Screening crystals that contain aluminium by shear modulus

To find which of 11 crystals that contain aluminium has a shear modulus of 108.6 GPa, within 3.0 GPa, we run PET-OMat-S calculations in UPET on one candidate at a time. Earlier calculations give the formation energy of each candidate:

```
candidate,structure,formation energy (eV/atom)
TiCrAlC,P6_3mc,-0.479
AlCu2Ag,Heusler,-0.075
AlInCo6N2,P4/mmm,-0.182
MgMn6Al2GaAs3,P-6m2,-0.194
ZrAlN2,P-3m1,-1.193
AlGa3Sb2P6,P1,-0.171
AlGa3In2P6,Cm,-0.377
AlGa4B3As4N4,P3m1,-0.201
AlGaSbN,Pmc2_1,-0.221
SrZrAl8,C2/m,-0.143
AlCoRu,I4mm,-0.263
```

We can use a trend from earlier results: in crystals that contain aluminium, a higher formation energy usually comes with a lower shear modulus. First comes AlGa3Sb2P6: 33.4 GPa. Too low. We pick a crystal with a lower formation energy, TiCrAlC (-0.479 eV/atom), and get 108.6 GPa. So this is the crystal we wanted, found after two runs.